A search over crystals of space group P3m1 that contain carbon for a target Young's modulus

Take 9 crystals of space group P3m1 that contain carbon. We look for a Young's modulus of 75.64 GPa, with a tolerance of 9.00 GPa. We calculate one crystal after another with PET-MAD-S 1.6 in UPET.

Here is the formation energy of each candidate. We know these from earlier calculations.

| candidate | formation energy (eV/atom) |
|---|---|
| Ta3VC2 | -0.6577 |
| TaWC | -0.3947 |
| SiSn2C5 | 1.0912 |
| HfMoC | -0.5251 |
| GePb3C2 | 1.1431 |
| Ge5PbC6 | 0.6255 |
| LaYCF | -1.7532 |
| Ta2GeSnC2 | 0.2962 |
| Hf2TaSi3C6 | -0.2024 |

Earlier results give us a hint for crystals of space group P3m1 that contain carbon. Those with a higher formation energy mostly have a lower Young's modulus. We let this guide the choice.

We calculate TaWC first and get 337.21 GPa. Too high. We move to GePb3C2, whose formation energy is higher at 1.1431 eV/atom. That gives 70.58 GPa. This is close enough to 75.64 GPa. So this crystal is the one we wanted.